Matching a required minimum direct gap within a set of films with (10-11) faces

Which of 9 films with (10-11) faces reaches a minimum direct gap of 0.770 eV within 0.080 eV? I address this with PBEsol calculations in Quantum ESPRESSO 7.5, one candidate after another.

The mean nearest-neighbour distance of each candidate is known from earlier calculations and is listed in the table below.

```
candidate        crystal structure                    film  mean nearest-neighbour distance (Å)
SrCd2Sb2(10-11)                  –  7 Å, Sr at the surface                                2.932
BaCd2Sb2(10-11)                  –  7 Å, Ba at the surface                                2.920
La2SO2(10-11)                P-3m1                   9.3 Å                                2.471
CdTiO3(10-11)                  R-3                  13.0 Å                                1.920
SrSb2O6(10-11)               P-31m                  14.0 Å                                2.041
Li2SnN2(10-11)               P-3m1                   5.0 Å                                2.075
GaInO3(10-11)                  R-3                   8.6 Å                                1.922
TiZnO3(10-11)                  R-3                   8.4 Å                                1.856
TiO2(10-11)                 P3_221                   7.8 Å                                1.806
```

In earlier results for films with (10-11) faces, candidates with a larger mean nearest-neighbour distance mostly showed a smaller minimum direct gap. I choose the next candidate accordingly.

GaInO3(10-11) is calculated first and gives 1.265 eV. Too high. A crystal with a larger mean nearest-neighbour distance comes next, namely Li2SnN2(10-11) at 2.075 Å, which gives 1.140 eV. From a linear estimate based on the last two results, I expect the target near a mean nearest-neighbour distance of 2.528 Å. The nearest remaining candidate is La2SO2(10-11), at 2.471 Å, which yields 2.974 eV. The result for La2SO2(10-11) moved away from the target, against the rule of thumb, so the mean nearest-neighbour distance is not all that matters. With the result above the target, I move to SrCd2Sb2(10-11), whose mean nearest-neighbour distance of 2.932 Å is larger. The calculation gives 0.790 eV. I therefore take this crystal as the one I was looking for, since its result meets the target within the tolerance. In total I made four runs.